The band gap of crystals that contain oxygen and the choice of a candidate

Calculations with PBEsol in GPAW 26.7.0, made for one candidate at a time, are to find which of 9 crystals that contain oxygen has a band gap of 3.44 eV, within 0.09 eV. Previous calculations provide the formation energy for all candidates.

| candidate | formation energy (eV/atom) |
|---|---|
| K2Y2S3O (Pm) | -2.1233 |
| Sr2ZrHfO6 (Pmm2) | -3.3583 |
| Bi2Se2O (P4/nmm) | -0.6647 |
| HfTiSn2O6 (Amm2) | -2.4256 |
| KLaHfTiO6 (F-43m) | -3.1390 |
| ZnAl4CdO8 (Cm) | -2.4086 |
| GeSn3O8 (Immm) | -1.7350 |
| Hf3Si2Ge2SnO16 (C2) | -2.6493 |
| Ti3WPb3O12 (R3) | -2.2192 |

For crystals that contain oxygen, previous results indicate that the band gap is mostly smaller where the formation energy is higher. The search uses this to select candidates.

1. First, KLaHfTiO6 is calculated. Its band gap comes out as 2.38 eV.
2. To raise the value, a crystal with a lower formation energy is needed. Sr2ZrHfO6, with -3.3583 eV/atom, gives 3.48 eV.

The value matches 3.44 eV within the tolerance, so this is the crystal sought.